# Finding a crystal with a wanted effective hole mass among sheets that contain sulfur

This search goes through 8 sheets that contain sulfur to find one with an effective hole mass of 0.38 mₑ, within 0.01 mₑ. The effective hole mass is calculated with PBE in GPAW 26.7.0, one candidate at a time. The structures used here were relaxed beforehand with a different method, LDA.

Since the band gap of each candidate was calculated earlier, we can list it right away:

| candidate | band gap (eV) |
|---|---|
| MoS2 | 1.838 |
| WS2 | 1.995 |
| PtSnS4 | 1.245 |
| Ba2GeSnS4 | 0.562 |
| Pt2Sn2Se5S3 | 0.760 |
| SnSeS | 0.994 |
| SnS2 | 0.842 |
| HfSeS | 0.681 |

Here a trend helps: among sheets that contain sulfur, a larger band gap mostly goes with a larger effective hole mass, according to earlier results. This guides which candidate to try next.

To start, we calculate Ba2GeSnS4 and obtain 0.30 mₑ.

That falls short, so the next candidate is SnSeS, with a larger band gap of 0.994 eV. Its result is 0.47 mₑ.

A straight line through the last two results puts the target at a band gap of about 0.765 eV. Among the crystals left, Pt2Sn2Se5S3 comes nearest (0.760 eV), and it gives 0.38 mₑ.

That value is close enough to the target of 0.38 mₑ, and this crystal is the one the search was after. It took three runs.